**Setting biaxial strain in the plane normal to [001] to obtain a target volume per atom for CdS (zinc blende)**

The aim was to find the biaxial strain in the plane normal to [001] at which the volume per atom of CdS (zinc blende) reached 24.91 Å³, within 0.02 Å³. Calculations with r2SCAN in the unnamed code were used to answer this. The workflow allowed runs at -3, -2.5, -1, -0.5 and 0 % and at no other settings.

A first calculation was made at 0 %. The result was 25.38 Å³. The run left the value too high. As stretching a crystal usually gives it more volume, the setting was moved to −0.5 %, and the result was 25.32 Å³. Since the last step had not gone far enough, the next run went on to −1 %. It gave 25.24 Å³. From the last two runs, a linear estimate placed the target near −3.06 %. The nearest available setting, −3 %, gave 24.91 Å³. With the result within the tolerance around the target of 24.91 Å³, the search was complete after four runs.